This search determines the strain along [001] under uniaxial stress that brings the density of states near the Fermi level of Al2CoRu (P4/mmm) to 0.62 states/eV per atom, within 0.01 states/eV per atom. Calculations use PBE and are performed in VASP. Runs are available only at the following settings: -3, -1.5, 0, +1.5 and +3 %.

The first run is made at 0 % and gives 0.58 states/eV per atom. Result too low. To establish the direction, the next run is at -1.5 %: 0.60 states/eV per atom. From a linear estimate the target lies at about -3.0 %. At -3 %, the nearest available setting, the value is 0.63 states/eV per atom. The result agrees with the target of 0.62 states/eV per atom within the tolerance. The search is complete after three runs.